We ask at which biaxial strain in the (0001) plane the band gap of GaSe (P6_3/mmc) reaches 0.441 eV within 0.030 eV, and answer this with PBE+D3(BJ) calculations in CP2K 2026.2. We compute this quantity only at 0, +0.8, +1.6 and +2.4 %.

We start at 0 % and obtain 0.820 eV. Because the first run sits at an extreme setting and its value exceeds the target, every remaining candidate lies on one side. The next run uses +0.8 % and yields 0.659 eV.

From a linear estimate, the target lies at about +1.88 %. The nearest setting we can use is +1.6 %, and it yields 0.443 eV. With this value inside the tolerance around the target of 0.441 eV, the search concludes.